Finding the share of N replaced by O that gives TaNb4N5 (Cm) a chosen lattice parameter c

What share of N replaced by O brings the lattice parameter c of TaNb4N5 (Cm) to 10.0680 Å? We accept anything within 0.0050 Å and find it with MACE-MPA-0 calculations in MACE. The settings we can run are 0, 6.67, 10 and 20 %, and those are the only ones available to us.

We begin at 0 %, which gives 10.0237 Å. Starting at the edge of the available settings gave a value below what we want. Nothing lies past that edge, so the search can only continue inward, with 6.67 %. That run gives 10.0512 Å. A straight line through the last two runs reaches the target at about 10.7 %. The nearest setting we can use is 10 %, and it gives 10.0667 Å. That is within the tolerance, and the search stops after three runs.